The aim of this part of the work was to locate the biaxial strain in the (001) plane for which the volume per atom of Si7Ge (P-4m2) equals 19.7 Å³ within a tolerance of 0.1 Å³. The calculations were carried out with PET-MAD-S 1.6 in UPET 0.3.1. Since runs are possible only at -3, -2, -1 and 0 %, the answer is restricted to these values.

The search started from 0 %, which gives a value of 20.5 Å³. It is known that stretching a crystal usually gives it more volume. As the current result was too high, this pointed to -1 % as the next setting, and the run there gave 20.2 Å³. From a linear estimate through the previous two runs, the target should lie at about -2.7 %. The closest setting that can be used is -3 %, and it gives 19.7 Å³. The result is thus within the tolerance, and the search concluded after three runs in total.

All calculations referred to in the preceding paragraphs are gathered in the table below, listed chronologically.

| strain (%) | volume per atom (Å³) |
|---|---|
| 0 | 20.5 |
| -1 | 20.2 |
| -3 | 19.7 |